For MoB4 (Immm), the thickness of a film with (110) faces was sought at which the calculated mean nearest-neighbour distance equals 1.822 Å within 0.001 Å. All runs used r2SCAN in the unnamed plane-wave code. Runs are restricted to 7.6, 10.1, 12.6 and 15.2 Å.

Starting at 12.6 Å, the calculation yields 1.835 Å.

A second run at 15.2 Å is needed, since the first value lies above the target and says nothing about the direction. It returns 1.839 Å.

Since the result moved the wrong way, 10.1 Å is tried next, which lies on the other side and gives 1.830 Å.

Still short of the target, the search continues further on at 7.6 Å, where the result is 1.822 Å.

With this value inside the tolerance, the search is complete.

All runs described above are listed below in the order in which they were made.

| thickness (Å) | mean nearest-neighbour distance (Å) |
|---|---|
| 12.6 | 1.835 |
| 15.2 | 1.839 |
| 10.1 | 1.830 |
| 7.6 | 1.822 |